**The elastic constant C11 across crystals that contain antimony and the choice of a candidate**

Which of 10 crystals that contain antimony has an elastic constant C11 of 79.2 GPa, to within 6.0 GPa? To answer this, the elastic constant C11 is calculated candidate by candidate with MACE-MPA-0, using MACE.

The starting point is the volume per atom of the candidates, taken from earlier calculations and given in the following table.

\begin{tabular}{lrr}
\hline
candidate & structure & volume per atom (Å³) \\
\hline
AlGa3Sb3As & P3m1 & 28.37 \\
In3SbAsP & P3m1 & 30.64 \\
Al4SbAs2N & R3m & 21.30 \\
Sc5FeSb3 & P6\_3/mcm & 21.47 \\
Al4InSb5 & R3m & 31.04 \\
K2TaSbO6 & Fm-3m & 13.04 \\
Fe2CuAuSb2 & P-4m2 & 17.03 \\
Al4GaSb5 & R3m & 29.89 \\
YSb5O12 & R-3m & 14.19 \\
Ba2VSbO6 & P4/mmm & 14.05 \\
\hline
\end{tabular}

Earlier results for crystals that contain antimony show that those with a larger volume per atom mostly have a lower elastic constant C11, and this guides the choice of the next candidate. We begin with AlGa3Sb3As, and the calculation gives 88.2 GPa. The result is above the target, so we continue with In3SbAsP, a candidate with a larger volume per atom (30.64 Å³), and obtain 80.5 GPa. That agrees with the target of 79.2 GPa closely enough, so this is the crystal in question, and the search stops.